The question is this. At what pressure does the volume per atom of Ba4NbInO8 (C2/m) reach 15.4 Å³, within 0.1 Å³? We answer it with PBE calculations in Quantum ESPRESSO 7.5. Runs are only possible at 0, 3, 6 and 12 GPa.

At 6 GPa, the starting point, the value is 16.1 Å³.

The current value is too high. It is known that pressure lowers the volume per atom. This points towards 12 GPa, which gives 15.5 Å³.

This meets the target of 15.4 Å³. We stop here.